## The share of N replaced by C needed for a chosen density in TiNbN2 (P4/mmm)

Target: a density of 6.70 g/cm³ for TiNbN2 (P4/mmm), with a tolerance of 0.03 g/cm³. We vary the share of N replaced by C and calculate each case with PET-MAD-S 1.6 in UPET. Any run has to use one of 0, 25, 50, 75 and 100 %. Settings in between are not available.

At 0 % the result is 6.88 g/cm³. The first run used an end of the available range and gave a value above the target. Only settings on one side remain, so 25 % is run next. It gives 6.71 g/cm³. This is close enough to 6.70 g/cm³, within the tolerance. The search ends after two runs.